# Tuning the in-plane stress of Al3GaIn2N6 (Cm) by biaxial strain in the (001) plane

Find the biaxial strain in the (001) plane at which Al3GaIn2N6 (Cm) has an in-plane stress of -2.39 GPa, within 0.40 GPa. The runs use PET-OMat-S in UPET. The search is restricted to -1.5, -0.75, +0.75 and +1.5 %, since no other settings can be run.

Run 1, at +1.5 %, gives 4.28 GPa. With the value too high and given that more stretching needs more tensile stress, the search moves to +0.75 %. Result: 2.19 GPa. A linear estimate gives about -0.89 %. The nearest setting that can be run is -0.75 %. It gives -2.26 GPa. Close enough to -2.39 GPa, within the tolerance. Done.

The complete sequence of runs is given in the table that follows.

| strain (%) | in-plane stress (GPa) |
|---|---|
| 1.5 | 4.28 |
| 0.75 | 2.19 |
| -0.75 | -2.26 |